### The pressure at which Sr2RhO4 (I4/mmm) reaches a chosen lattice parameter c

At which pressure does Sr2RhO4 (I4/mmm) have a lattice parameter c of 12.5393 Å, within 0.0100 Å? To find out, we run PET-OMat-S calculations in UPET at several settings. Calculations are available only at 0, 3, 6 and 9 GPa, so the answer has to be chosen from among these settings.

A first calculation at 0 GPa yields 12.7221 Å.
The result up to now is too high. It is known that pressure usually shortens the lattice parameters, so the setting should be changed in that sense, and we therefore try 6 GPa, obtaining 12.5418 Å.
With this result inside the tolerance, the search is finished.